Which of the 14 crystals of three elements has a minimum direct gap of 2.55 eV, to within 0.06 eV? The minimum direct gap is calculated for one candidate at a time with PBE0@PBE in GPAW. Before these calculations, all structures had been relaxed with rev-vdW-DF2. The candidates, with their known values of mean atomic mass, are as follows.

| candidate | structure | mean atomic mass (u) |
|---|---|---|
| PtSnS4 | C2/m | 73.67 |
| W2Te3Se | P-6m2 | 138.24 |
| In3B5N8 | Pmm2 | 31.91 |
| W4Te7Se | Pm | 142.29 |
| MoTeSe | P6_3mc | 100.84 |
| Ga2BiBr | R3m | 107.08 |
| WMo3Te8 | Pmm2 | 124.37 |
| WMoS4 | Cc | 68.01 |
| SnSeS | P3m1 | 76.58 |
| AlB2N3 | Amm2 | 15.10 |
| HfSeS | P3m1 | 96.51 |
| WMo3S8 | P-6m2 | 60.68 |
| WMo2Se6 | P3m1 | 94.40 |
| Pb3TeO6 | P2_1/m | 84.52 |

In earlier results for crystals of three elements, crystals whose mean atomic mass is higher mostly have a minimum direct gap that is smaller. This trend steers the search. The search starts with WMo3S8. Its minimum direct gap comes out at 2.76 eV. The result lies above the target. We therefore move to a higher mean atomic mass and try PtSnS4 (73.67 u), which gives 2.65 eV. From the last two results, a linear estimate places the target at about 85.48 u in mean atomic mass. Among those left, Pb3TeO6 is nearest, with 84.52 u, and returns 3.08 eV. This goes against expectation: Pb3TeO6 brings the value further from the target, so factors other than the mean atomic mass play a part. The search proceeds. Since the value is too high, Ga2BiBr is tried next because of its higher mean atomic mass of 107.08 u. Its result is 1.59 eV. Linear estimate for the mean atomic mass at the target: about 92.54 u. Nearest remaining candidate: WMo2Se6, at 94.40 u, giving 2.50 eV. That matches the target within the tolerance, and the search stops.